Among 10 point defects in crystals that contain tantalum, the aim was a substitution energy of -0.704 eV to within 0.100 eV. Each candidate was calculated in turn with rev-vdW-DF2 in VASP. Earlier calculations had given the change in volume per atom for every candidate, as listed below.

```
candidate   crystal structure                      defect  change in volume (%)
TaWMo2Se8               P-6m2  Hf-doped, cell of 36 atoms                 1.157
TaWTe3Se                 P3m1  In-doped, cell of 24 atoms                 3.599
TaMoTe2Se2              P-6m2  Cl-doped, cell of 24 atoms                -2.571
TaPtSe4                 P-3m1  Fe-doped, cell of 24 atoms                -2.441
ZrTaTe4                 P-3m1  Cr-doped, cell of 24 atoms                -0.013
TaWSe4                  P-3m1  Cl-doped, cell of 36 atoms                -0.510
TaWSe3S                  P3m1  Te-doped, cell of 24 atoms                 3.121
TaMoSe4                 P-6m2   W-doped, cell of 24 atoms                 0.064
HfTaTe4                  P2/m  Bi-doped, cell of 24 atoms                -0.155
TaW3S8                   Pmm2  Bi-doped, cell of 24 atoms                 5.256
```

Earlier results for point defects in crystals that contain tantalum showed that those with a larger change in volume per atom mostly had a higher substitution energy, and this guided the choice. For the first candidate, Fe-doped TaPtSe4, the substitution energy came out as 0.243 eV. The result was above the target, so Cl-doped TaMoTe2Se2 came next, at a smaller change in volume per atom of -2.571 %. It gave -0.765 eV. With this result the crystal was identified, and the search was complete.